# Sifting through films with (11-20) faces in pursuit of a given electron affinity

The task is to find, among 15 films with (11-20) faces, one with an electron affinity of 4.304 eV, give or take 0.100 eV. Candidates are calculated one by one with LDA in CP2K. Each structure had first been relaxed with PBE, a separate method from that used for the calculations themselves. Previous calculations supply the band gap of all the candidates, gathered in the table below.

```
candidate           crystal structure    film  band gap (eV)
Al2Ga3Sb5(11-20)                  R3m   8.8 Å           0.69
Y2O3(11-20)                     P-3m1   5.5 Å           2.16
CdGeN2(11-20)                     R3m   6.7 Å           0.38
ZnHg4S5(11-20)                    R3m   6.2 Å           1.04
ScZnInO4(11-20)                   R3m   3.4 Å           2.16
MgPbSeS(11-20)                    R3m   4.0 Å           2.27
AlInCu2O4(11-20)                P-3m1   7.8 Å           0.21
GaAlP2(11-20)                    P3m1  11.7 Å           1.42
ScGaN2(11-20)                    P3m1   5.1 Å           1.43
Cs6IClO2(11-20)                 P-6m2  16.2 Å           1.00
Al2Ga2SbAs3(11-20)                R3m   8.3 Å           0.97
MgZnCdO3(11-20)                  P3m1   6.3 Å           0.88
ScAlO3(11-20)                     R3c   5.1 Å           3.73
YSc2AlN4(11-20)                   R3m   6.4 Å           1.22
AlGaPN(11-20)                    P3m1   5.2 Å           1.19
```

Looking at earlier results for films with (11-20) faces, a larger band gap generally comes with a smaller electron affinity. This trend, limited to films with (11-20) faces, shapes the search. Beginning with ScZnInO4(11-20), we obtain an electron affinity of 4.191 eV. That is too low, so the next candidate should have a smaller band gap: GaAlP2(11-20), with 1.42 eV. It gives 4.285 eV. That settles it: this is the crystal that meets the target of 4.304 eV.